Using r2SCAN+D3(BJ) in VASP, we calculate the effective electron mass of 12 crystals of space group R3m that contain selenium, one at a time, until we find one at 0.251 mₑ within 0.020 mₑ.

Earlier calculations provide the minimum direct gap of every candidate, as listed here.

| candidate | minimum direct gap (eV) |
|---|---|
| GaBiTeSe2 | 1.0 |
| InSe | 0.8 |
| HgPbSe2 | 0.9 |
| MoSe2 | 1.6 |
| BiSbSe3 | 0.4 |
| BiAsTe2Se | 0.4 |
| MoTeSe | 1.4 |
| Al2TeSe | 1.8 |
| W4Se7S | 1.6 |
| GaIn3Se2S2 | 0.9 |
| InSbSe3 | 0.8 |
| BiSbTe2Se | 0.3 |

When choosing among crystals of space group R3m that contain selenium, it helps that a larger minimum direct gap has mostly gone with a larger effective electron mass in earlier results for such crystals. We let this guide the search.

1. First up is InSe. Its effective electron mass is 0.116 mₑ.
2. We are too low, which points to a crystal with a larger minimum direct gap. With 1.0 eV, GaBiTeSe2 fits, and it gives 0.243 mₑ.

So this crystal is the one we were searching for, and we can stop here.